The task is to find, among 14 crystals of four elements, a crystal with an effective electron mass of 0.14 mₑ, to within 0.02 mₑ, calculating one candidate at a time with HSE06 in the unnamed plane-wave code. The crystal structures were relaxed beforehand with r2SCAN, and these calculations start from those structures.

Here is the minimum direct gap for each candidate, taken from earlier calculations:

```
candidate	structure	minimum direct gap (eV)
Al4CdAs4S	R3m	2.4
BeAg2SnSe4	I-4	1.4
B3SbAsP	P3m1	2.2
MgAg2SnSe4	I-42m	1.0
CuSiAsS	R3m	1.3
Cd2Ge2Sb3P	C2	0.4
BaBiAsO6	P312	3.3
Al4CdAs4Te	R3m	1.6
GaIn4As2P3	Imm2	1.0
GaIn2Cu3O6	C2/m	1.9
Ba2Sr2P2O	I4/mmm	1.3
Mg3Si2GeP6	C2	1.3
Hf2InPt2Sb	I-42d	1.2
La2MgSiO6	R-3	5.6
```

Among earlier results for crystals of four elements, those with a larger minimum direct gap mostly have a larger effective electron mass, so that is what guides the choice here.

The first calculation is for BaBiAsO6, and the result is 0.50 mₑ.

We're above the target, so we pick MgAg2SnSe4, whose minimum direct gap of 1.0 eV is smaller. That gives 0.14 mₑ.

That matches the target of 0.14 mₑ, so this is the crystal the search was after.